**How the volume per atom of Ni3Ag2Sn2 (C2/m) depends on strain along [010] under uniaxial stress: status of the search**

My target is a volume per atom of 17.952 Å³ for Ni3Ag2Sn2 (C2/m), with a tolerance of 0.008 Å³. I vary the strain along [010] under uniaxial stress and calculate each setting with PBE in CP2K. I can only run calculations at the following settings: -1.5, -0.75, 0, +0.75 and +1.5 %.

At +0.75 % I get 17.912 Å³.

The value so far was too low. Since stretching a crystal usually gives it more volume, I moved to +1.5 %, on the side this points to, and obtained 17.953 Å³.

This is within the tolerance, so I stopped the search after two runs.